Finding the shear strain between [1-100] and [0001] that gives CaLiCrF6 (P-31c) a chosen mean nearest-neighbour distance

At which shear strain between [1-100] and [0001] does the mean nearest-neighbour distance of CaLiCrF6 (P-31c) reach 1.990 Å, within 0.001 Å? Calculations with PET-OMat-S+D3(BJ) in UPET answer this. Calculations are available only at 0, +2.25, +4.5 and +6.75 %.

A first calculation at +6.75 % yields 1.977 Å.

A result that is too low at an extreme setting leaves settings on one side only. The search therefore continued with +2.25 %. This run gave 1.985 Å.

The last two runs define a straight line. It meets the target at about −0.6 %. The next run is at 0 %, the nearest setting. The result is 1.990 Å.

The target is reached at 0 %, with 1.990 Å.